**Step by step: reaching a chosen mean nearest-neighbour distance in Ta5WN3 (Cm) by changing the biaxial strain in the (100) plane**

Here we search for the biaxial strain in the (100) plane that gives Ta5WN3 (Cm) a mean nearest-neighbour distance of 2.0930 Å, with a tolerance of 0.0010 Å, by running PET-OMAD-S calculations in UPET 0.3.1. Runs are available at -3, -2, -1 and 0 % and at no other settings.

The first run, at 0 %, gives 2.1199 Å. A value that is too high can be corrected with some basic physics: stretching a crystal usually moves its atoms apart. So we move to −1 %. This gives 2.1129 Å. The straight line through our last two points crosses the target near −3.8 %. Running at −3 %, the closest setting, gives 2.0926 Å. This lies within the tolerance, so we are done.

For reference, here are all the runs from this section, in the order they were carried out.

```
strain (%)	mean nearest-neighbour distance (Å)
0	2.1199
-1	2.1129
-3	2.0926
```